Finding a wanted estimated Vickers hardness among crystals that contain nitrogen

I have 8 crystals that contain nitrogen to choose from and want one with an estimated Vickers hardness of 5.1 GPa, within 0.2 GPa. The estimated Vickers hardness is calculated with PBEsol in VASP 6.6.1, candidate by candidate. For each candidate, the bulk modulus is known from earlier calculations and is given here.

```
candidate   structure  bulk modulus (GPa)
Al3P2N         Cmc2_1                 114
Al3P2N          I-4m2                 109
GaIn2AsN2        Imm2                 107
Ga3P2N          I-4m2                 105
AlGa5As2N4       P3m1                 115
Al4As2PN           Cm                  86
Ga3In2N5          R3m                 160
In4SbP2N         Pmm2                  66
```

For crystals that contain nitrogen, earlier results suggest that the estimated Vickers hardness is mostly higher where the bulk modulus is higher. I let this guide the search. My first calculation is for AlGa5As2N4, and it gives 8.4 GPa. That is too high, so I turn to a crystal with a lower bulk modulus: Al4As2PN, whose bulk modulus is 86 GPa. It gives 6.2 GPa. A straight line through the last two results puts the target at a bulk modulus of about 72 GPa. Of the crystals left, In4SbP2N comes nearest, with 66 GPa, and it gives 4.2 GPa. After three runs, I end the search here. Going by the results so far and the rule I used to choose candidates, the crystal I am looking for should have a bulk modulus between 66 GPa and 86 GPa. None of the crystals I have not yet tried falls in that range. The closest I came was In4SbP2N, with 4.2 GPa.